This section describes a search for the biaxial strain in the (010) plane at which the calculated volume per atom of Pt8Si7Ge (Pm) equals 14.797 Å³ within 0.010 Å³. All runs used PBEsol as implemented in VASP. Runs are available at -2.25, -1.5, -0.75 and 0 % and at no other settings.

We began at 0 %, which yields 15.059 Å³.

The current value is too high. As stretching a crystal usually gives it more volume, the appropriate next setting is -1.5 %, and this yields 14.895 Å³.

The last two values, joined by a straight line, point to about -2.40 %. Since -2.25 % is the closest available setting, it was used next and gives 14.802 Å³.

This lies within the tolerance, and the search ends here.